We are looking among 12 crystals of two elements for one with a density of 3.3 g/cm³, to within 0.3 g/cm³. Each candidate is calculated separately with r2SCAN+D4 in VASP 6.6.1.

The table below lists the mean atomic mass of each candidate, which is already known.

```
candidate	structure	mean atomic mass (u)
HgTe	zinc blende	164.1
GaSb	zinc blende	95.7
In3As	Cu3Au type	104.8
LiW	Fd-3m	95.4
AlPt	CsCl type	111.0
PbTe	rock salt	167.4
RbBr	rock salt	82.7
CO2	I-42d	14.7
KBr	rock salt	59.5
CuF2	rutile	33.8
HfO2	fluorite	70.2
BAs	CsCl type	42.9
```

Earlier results for crystals of two elements show that those with a higher mean atomic mass mostly have a higher density. We use this to guide the choice among the candidates. The first candidate is LiW. Its density comes out as 10.8 g/cm³. Above target, so we go to CO2, whose mean atomic mass is lower at 14.7 u. Result: 3.2 g/cm³. That is close enough to 3.3 g/cm³, and this crystal is the one we were after.